Matching a wanted mean nearest-neighbour distance across crystals of space group Imm2

Among 9 crystals of space group Imm2, one with a mean nearest-neighbour distance of 2.022 Å within 0.020 Å is sought. PBEsol calculations in the unnamed code, one candidate at a time.

Known mean atomic mass of each candidate:

```
candidate     mean atomic mass (u)
HfTaNbC3                     81.40
Cd3SeS2                      80.05
Cd3TeSeS                     95.98
LuYGa2O6                     49.93
ZrHfTi2VN5                   48.64
BaHf2PbO6                    79.75
CaHf2PbO6                    70.03
SrHf2PbO6                    74.78
TiZn2Ni2SiO8                 32.29
```

The search is guided by earlier results for crystals of space group Imm2: where the mean atomic mass is higher, the mean nearest-neighbour distance is mostly larger as well.

Candidate 1 is HfTaNbC3, with a mean nearest-neighbour distance of 2.234 Å.

The result is too high, which points to a lower mean atomic mass. The next candidate is therefore CaHf2PbO6, with a mean atomic mass of 70.03 u, and it gives 2.144 Å.

The last two results, joined linearly, point to a mean atomic mass of about 54.62 u. Of those left, LuYGa2O6 is closest (49.93 u). Result 2.009 Å.

Match found after three runs: this crystal meets 2.022 Å within tolerance.